# Biaxial strain in the (001) plane required for a given maximum zone-centre phonon frequency without LO shift of ZrO2 (P4_2/mnm)

Target: maximum zone-centre phonon frequency without LO shift of ZrO2 (P4_2/mnm) equal to 795.4 cm⁻¹ ± 2.0 cm⁻¹, varying the biaxial strain in the (001) plane. Method: PBEsol, run in VASP 6.6.1. Calculations are available only at the following settings: -2.25, -1.5, -0.75 and 0 %.

The first run, at 0 %, gives 768.9 cm⁻¹. An extreme setting was used first and gave a value below the target. The search is thus confined to the settings on the opposite side, of which −1.5 % is taken next. It yields 795.1 cm⁻¹. With this result the target of 795.4 cm⁻¹ is reached within the tolerance, and the search stops.